### Screening crystals of space group Cmmm for a set shear modulus

This search runs through 14 crystals of space group Cmmm, one PBEsol calculation in VASP at a time, until a shear modulus of 63.2 GPa, within 5.0 GPa, turns up. Each candidate's volume per atom comes from earlier calculations and appears in the table below.

| candidate | volume per atom (Å³) |
|---|---|
| Hf3MoN4 | 10.972 |
| W3MoSi8 | 13.359 |
| Ge4TeSe3 | 22.562 |
| FeCo | 10.884 |
| NbWSi4 | 13.879 |
| NbBiO4 | 14.010 |
| Al2W | 14.985 |
| HfTa | 19.190 |
| Sc2AlInN4 | 10.858 |
| TiRu2 | 14.034 |
| Al3Pt5 | 14.408 |
| AuPd3 | 15.138 |
| NbTlO4 | 13.164 |
| ScAsO4 | 10.632 |

In earlier results for crystals of space group Cmmm, candidates whose volume per atom is larger mostly have a shear modulus that is lower. This guides which one the search tries.

We begin with Al3Pt5, which gives 82.9 GPa. To bring the value down, we try AuPd3, with a volume per atom of 15.138 Å³, which is larger. It returns 48.8 GPa. Drawing a straight line through the latest two points, we expect the target at a volume per atom of about 14.830 Å³. Al2W, with 14.985 Å³, is the nearest choice and returns 61.3 GPa. This is the crystal the search is after, found after three runs.